Which pressure gives CrFe4SiB2 (I4/mcm) a lattice parameter a of 5.4596 Å, to within 0.0080 Å? Calculations with MACE-MPA-0 in MACE 0.3.16 are used to find out. Consider only 0, 2.5, 5 and 10 GPa, since runs at any other setting are not possible here.

The first run, at 5 GPa, gives 5.4763 Å. With the value too high, the next setting is chosen on the side indicated by the fact that pressure usually shortens the lattice parameters. This is 10 GPa, and the result is 5.4356 Å. The target 5.4596 Å is bracketed by the adjacent settings 5 GPa and 10 GPa, but no setting gives a result within the tolerance. Of the two, 5 GPa is closer, at 5.4763 Å. A linear estimate places the target at about 7.1 GPa.